Finding the pressure that gives Al6AsP5 (P-4m2) a set band gap

At which pressure does Al6AsP5 (P-4m2) reach a band gap of 1.241 eV, within 0.004 eV? PBEsol calculations in ABINIT 10.8.3 answer this. Runs can be made at 0, 1, 2, 3 and 4 GPa only.

First, at 0 GPa, the result is 1.306 eV. Since the first run, at an end setting, already gave a value that is too high, only one side is left. Next: 2 GPa, giving 1.261 eV. A linear estimate puts the target at about 2.9 GPa, so 3 GPa is next and gives 1.240 eV. The target of 1.241 eV is met within the tolerance, and the search stops here.